The aim is to find the strain along [100] under uniaxial stress that brings the volume per atom of SiGe3 (P-4m2) to 23.87 Å³ within 0.02 Å³. We calculate this with GFN1-xTB in tblite 0.8.0. We compute this quantity only at -1.5, -0.75, 0, +0.75 and +1.5 %.

Starting at 0 %, we obtain a value of 23.72 Å³. So far the value is too low. The known trend that stretching a crystal usually gives it more volume points toward +1.5 %, and the run there produces 23.87 Å³. With this value inside the tolerance around the target of 23.87 Å³, the search concludes.